The aim is to find which of 10 crystals that contain bismuth has a minimum direct gap of 2.4 eV within 0.1 eV. Calculations with PBE in PySCF treat the candidates one after the other. The following table gives the known mean atomic mass of each candidate.

| candidate | structure | mean atomic mass (u) |
|---|---|---|
| Ba2TaBiO6 | Pmm2 | 76.06 |
| LaAl2BiO6 | P-3m1 | 49.78 |
| Cs3KAg2Bi2 | Pm | 133.94 |
| Cs4NbBiI12 | R-3m | 130.91 |
| Ba2TaBiS6 | R-3 | 85.70 |
| LiBiO3 | C2/c | 52.78 |
| Cs4NbBiBr12 | R-3m | 99.58 |
| Ba2TaBiO6 | Fm-3m | 76.06 |
| ScBiO3 | P3m1 | 60.39 |
| Cs2TlBiBr6 | Fm-3m | 115.86 |

The choice of candidates follows a trend seen in earlier results for crystals that contain bismuth. In these, a higher mean atomic mass usually comes with a smaller minimum direct gap.

We start with Cs3KAg2Bi2 and obtain a minimum direct gap of 0.7 eV.

The value falls short of the target. We therefore choose Ba2TaBiO6 (Pmm2), whose mean atomic mass is lower at 76.06 u, and obtain 2.2 eV.

The result lies below the target, which points to ScBiO3 with its lower mean atomic mass of 60.39 u. It yields 1.2 eV.

Against expectation, the result for ScBiO3 is further from the target, so the mean atomic mass gives only partial guidance. We keep searching. To bring the value up, we move to LaAl2BiO6, which has a lower mean atomic mass (49.78 u). Its result is 2.4 eV.

The value matches the target of 2.4 eV within the tolerance, so this crystal ends the search after four runs.